The target is a density of 12.687 g/cm³ for RhRu2 (Cmcm), within 0.008 g/cm³. We calculate with PBEsol in VASP 6.6.1 to locate the strain along [100] under uniaxial stress that gives it. Runs are available at -2.4, -1.6, -0.8 and 0 % and at no other setting.

At −1.6 %, the first calculation yields 12.742 g/cm³.

The value so far is too high. Since stretching a crystal usually lowers its density, the search moves to −0.8 %, which gives 12.689 g/cm³. The result lies within the tolerance, which ends the search after two runs.